Among 14 crystals of space group R3m, we search for one whose mean nearest-neighbour distance equals 1.95 Å to within 0.03 Å. Each candidate is calculated in turn with r2SCAN in the unnamed plane-wave code.

The known mean atomic mass of each candidate is shown below.

```
candidate   mean atomic mass (u)
InBSbN                      65.3
Ga7Sb3As4                   82.4
Ga2In5As7                   88.4
Zn5Cd2Se7                   78.9
Ga5As3P2                    63.5
Sr2HgPt                    142.7
SnPbO3                      74.8
Cs2WBr3Cl3                  88.4
TiMoN2                      43.0
NbSi6C7                     24.7
InB3Sb2P2                   56.6
Zn3CdSeS3                   60.5
VWPC                        69.4
Hg5Te2S3                   135.4
```

Within crystals of space group R3m, earlier results link a higher mean atomic mass to a larger mean nearest-neighbour distance in most cases, which offers a guide for the search.

We begin with Cs2WBr3Cl3, for which the calculation gives 2.73 Å.

As the value is too high, the next candidate should have a lower mean atomic mass. For NbSi6C7, with 24.7 u, the calculation gives 1.90 Å.

That falls short of the target, which points to a higher mean atomic mass. The next candidate is TiMoN2 (43.0 u), and it yields 1.96 Å.

This crystal is therefore the one being looked for, and the search stops.